Among 11 crystals that contain zirconium, we search for one whose mean nearest-neighbour distance equals 3.01 Å to within 0.03 Å. Each candidate is calculated in turn with SevenNet-0 in SevenNet. Each candidate's mean atomic mass, known beforehand, appears in the table below.

| candidate | mean atomic mass (u) |
|---|---|
| BaCaZrTiO6 (P4mm) | 41.25 |
| Ba3Zr2S7 (I4/mmm) | 68.24 |
| Zr3SnPb2O9 (P-3m1) | 63.38 |
| ZrHfGe2O8 (C222) | 45.25 |
| Zr4P4C (I4/mmm) | 55.64 |
| ZrHfTiGeO8 (P2) | 43.18 |
| ZrHf3O8 (Cmmm) | 62.89 |
| ZrMo3N4 (P-6m2) | 54.39 |
| ZrMoN2 (P4/nmm) | 53.80 |
| Zr2NbO6 (P-3m1) | 41.26 |
| Zr2Au (I4/mmm) | 126.47 |

Within crystals that contain zirconium, earlier results link a higher mean atomic mass to a larger mean nearest-neighbour distance in most cases, which offers a guide for the search. The first candidate is Ba3Zr2S7, and its mean nearest-neighbour distance comes out as 2.72 Å. Being below the target, this result leads us to Zr2Au, which has a higher mean atomic mass of 126.47 u. The calculation returns 3.01 Å. The search thus ends with this crystal, which matches the target of 3.01 Å within the tolerance. In total it took two runs.